I am looking for a crystal among 13 crystals that contain aluminium whose minimum direct gap is 4.857 eV, give or take 0.200 eV. Each candidate is calculated separately with GLLB-SC in GPAW 26.7.0. All structures used here had already been relaxed with PBE. I start from the mean atomic mass, which is available for all candidates:

| candidate | structure | mean atomic mass (u) |
|---|---|---|
| AlGa2N3 | I-4m2 | 35 |
| ScAlN2 | P4/mmm | 25 |
| ScAlO3 | R32 | 24 |
| AlBN2 | P-4m2 | 16 |
| AlSb | zinc blende | 74 |
| NaAlO2 | R-3m | 20 |
| Sc2Al3BN6 | P3m1 | 22 |
| Al2GaInN4 | Cm | 37 |
| AlTlO2 | Fd-3m | 66 |
| ScAlGa2O6 | Cm | 31 |
| Al4SbAsP2 | Cm | 46 |
| ScAl2GaN4 | Cm | 28 |
| Sc2AlGaB2N6 | Cm | 24 |

Earlier results for crystals that contain aluminium show that those with a higher mean atomic mass mostly have a smaller minimum direct gap. This relation guides the choice among the candidates.

The first calculation, for AlBN2, gives a minimum direct gap of 5.368 eV. Above the target, so next comes NaAlO2, whose mean atomic mass is higher at 20 u. It gives 8.447 eV. The rule of thumb fails for NaAlO2, whose result is further from the target. I note that mean atomic mass is not decisive and go on. Since the result is above the target, I picked a crystal with a higher mean atomic mass: Al4SbAsP2, at 46 u. It gives 1.668 eV. A straight line through the last two points gives a target mean atomic mass of roughly 34 u. Among those left, AlGa2N3 is closest at 35 u, and its result is 3.699 eV. The straight line through the last two results meets the target near a mean atomic mass of 29 u, so I ran ScAl2GaN4, whose mean atomic mass of 28 u is the closest left. It gives 4.966 eV. That is within tolerance of the target, so this is the crystal the search was for.